Target: a lattice parameter b of 3.927 Å for Ge6Te2Se3S (C2/m), within 0.004 Å, set by pressure. Runs use PBEsol in GPAW. Calculations are available only at 0, 1.5, 3 and 4.5 GPa.

The first run, at 0 GPa, gives 3.991 Å. Because pressure usually shortens the lattice parameters, a value that is too high calls for a move to 1.5 GPa. That setting gives 3.962 Å. A linear estimate from the last two runs puts the target near 3.3 GPa. The closest setting available is 3 GPa, which gives 3.935 Å. The last step fell short in the right direction, so 4.5 GPa, further on, comes next: 3.917 Å. Between the neighbouring settings 3 GPa and 4.5 GPa, the results pass the target 3.927 Å without either coming within the tolerance. Setting 3 GPa comes closest, with 3.935 Å. By linear interpolation the target would be reached at about 3.7 GPa.

Below, the same runs appear in the order in which they were carried out.

```
pressure (GPa)	b (Å)
0	3.991
1.5	3.962
3	3.935
4.5	3.917
```